The task is to find, among 8 crystals of space group P-6m2 that contain nickel, one with a basal-plane thermal expansion coefficient at 300 K of 19.20 ×10⁻⁶/K ± 0.40 ×10⁻⁶/K. The candidates are calculated one after another with PBEsol in VASP.

Earlier calculations give the following values of shear modulus for the candidates.

```
candidate  shear modulus (GPa)
Al3Ni                     26.0
Al2NiCu                   69.0
NiIrRu2                  149.2
NiIr3                    135.3
NiRu3                    161.3
NiCu3                     66.2
NiRh3                    105.5
NiRu2Mo                  119.9
```

For crystals of space group P-6m2 that contain nickel, earlier results suggest that a higher shear modulus usually comes with a smaller basal-plane thermal expansion coefficient at 300 K, so the choice follows that trend.

1. The first candidate is NiRu2Mo. Its basal-plane thermal expansion coefficient at 300 K comes out as 8.03 ×10⁻⁶/K.
2. The result is below the target. The next candidate should have a lower shear modulus, and Al3Ni (shear modulus 26.0 GPa) gives 19.47 ×10⁻⁶/K.

This crystal is the one sought, and the search ends.